### Identifying, among crystals of space group R3m that contain chlorine, a crystal of given band gap

Which of 9 crystals of space group R3m that contain chlorine has a band gap of 5.16 eV, within 0.10 eV, is determined by calculating the band gap of one candidate at a time with r2SCAN in GPAW. Before these calculations, all structures were relaxed with PBE.

The mean atomic mass of each candidate is already known and is listed below.

```
candidate	mean atomic mass (u)
NaLiICl	48
InTlGeI3Cl3	98
CsGeCl3	62
Na3LiBrCl3	33
LiCuBrCl	46
Cs2IrI3Cl3	105
GaCuPCl	50
Tl2GeI3Cl3	108
Cs2PtI3Cl3	105
```

The selection relies on a trend seen in earlier results for crystals of space group R3m that contain chlorine: a higher mean atomic mass mostly accompanies a smaller band gap.

The first candidate is Cs2PtI3Cl3, with a calculated band gap of 1.37 eV. With the value too low, the next choice is Na3LiBrCl3, whose mean atomic mass of 33 u is lower. The calculation gives 5.11 eV. With this result the target of 5.16 eV is met within the tolerance, and the search among the crystals ends here.